Which biaxial strain in the (0001) plane gives Zn2In2O5 (P6_3/mmc) the density we want?

Calculations with PBEsol, run in VASP 6.6.1, are used here to find the biaxial strain in the (0001) plane that brings the density of Zn2In2O5 (P6_3/mmc) to 6.12 g/cm³ within 0.01 g/cm³. Not every setting is open to calculation. Runs can be carried out at 0, +1, +2 and +3 % only.

Starting at +2 %, the calculation gives 6.14 g/cm³. It is well established that stretching a crystal usually lowers its density. Given that the current value is too high, +3 % is the natural next choice, and it yields 6.08 g/cm³. The search ends without a match. The settings +2 % and +3 % are neighbours, and the target of 6.12 g/cm³ lies between their results, yet neither comes within the tolerance. The closer of the two is +2 %, with 6.14 g/cm³, and a straight line between the two results reaches the target at about +2.3 %.